Setting the density of Pt3IrSi4 (Pm): a search over biaxial strain in the (010) plane

Target: a density of 12.367 g/cm³ for Pt3IrSi4 (Pm), within 0.020 g/cm³. Variable: biaxial strain in the (010) plane. Method: PBE in VASP 6.6.1. The available settings are limited to -2.4, -1.2, 0, +1.2 and +2.4 %.

The first run, at −2.4 %, gives 12.496 g/cm³. The last result was too high. Given that stretching a crystal usually lowers its density, −1.2 % is chosen next. It yields 12.363 g/cm³. The target is 12.367 g/cm³, and this result is within tolerance. The search ends after two runs. Exactly 12.367 g/cm³ corresponds, by interpolation, to about −1.24 %.